This section determines the biaxial strain in the (110) plane for which InSb (zinc blende) attains a mean nearest-neighbour distance of 2.8084 Å, to within 0.0020 Å, using PBEsol calculations in VASP 6.6.1. It should be kept in mind that the runs are restricted to the settings -1, 0, +1 and +2 %.

As a starting point, a run at 0 % yields 2.8244 Å. Stretching a crystal usually moves its atoms apart, as is known from physics. With the current value too high, this fixes the side on which the next setting lies, and -1 % was therefore run. Its result was 2.8085 Å. This is within the tolerance, and the search ends here after two runs.